The task is to pick from 11 crystals that contain aluminium the one whose shear modulus is 31 GPa, to within 3 GPa. Each candidate in turn is calculated with PET-OMAD-S+D3(BJ), using UPET 0.3.1. From earlier calculations, the candidates have these formation energies:

<table>
<tr><th>candidate</th><th>structure</th><th>formation energy (eV/atom)</th></tr>
<tr><td>Al5GaAs2P4</td><td>Cm</td><td>-0.433</td></tr>
<tr><td>Al6SbAsP4</td><td>Cm</td><td>-0.386</td></tr>
<tr><td>AlGaB2P4</td><td>P-42m</td><td>-0.229</td></tr>
<tr><td>Al5AsP4</td><td>R3m</td><td>-0.477</td></tr>
<tr><td>AlGa4Sb5</td><td>R3m</td><td>-0.059</td></tr>
<tr><td>Sc5AlN6</td><td>C2/m</td><td>-2.063</td></tr>
<tr><td>Al4As3P</td><td>Amm2</td><td>-0.392</td></tr>
<tr><td>Al3In2As5</td><td>Imm2</td><td>-0.261</td></tr>
<tr><td>ScAl2InN4</td><td>P-42m</td><td>-1.168</td></tr>
<tr><td>Al2Ga3InN6</td><td>Cm</td><td>-0.832</td></tr>
<tr><td>AlAgSi2N4</td><td>I-4</td><td>-0.968</td></tr>
</table>

Earlier results on crystals that contain aluminium show formation energy and shear modulus moving in opposite directions in most cases. So a higher formation energy points to a lower shear modulus.

1. Al4As3P is tried first. Its shear modulus is 37 GPa.
2. This lies above the target. We move to a higher formation energy and pick Al3In2As5 (-0.261 eV/atom). It gives 30 GPa.

That matches the target of 31 GPa. The search ends here.